### Setting the mean nearest-neighbour distance of Al2InN3 (Cm) by adjusting the biaxial strain in the (100) plane

The aim of this search is to find the biaxial strain in the (100) plane at which the mean nearest-neighbour distance of Al2InN3 (Cm) reaches 1.936 Å, within 0.001 Å. The question is answered with PET-OMat-S+D3(BJ) calculations in UPET 0.3.1. Runs can be carried out only at -1.6, -0.8, 0, +0.8 and +1.6 %, so the answer has to be found among these settings.

Starting at 0 %, the calculation returns 1.930 Å. Stretching a crystal usually moves its atoms apart, as is known from physics. With the current value too low, this fixes the side on which the next setting lies, and +1.6 % was therefore run. Its result was 1.941 Å.

Drawing a straight line through the last two runs places the target near +0.87 %. The closest setting that can be used is +0.8 %, and there the result is 1.936 Å. This result lies close enough to the target, so no further runs are needed.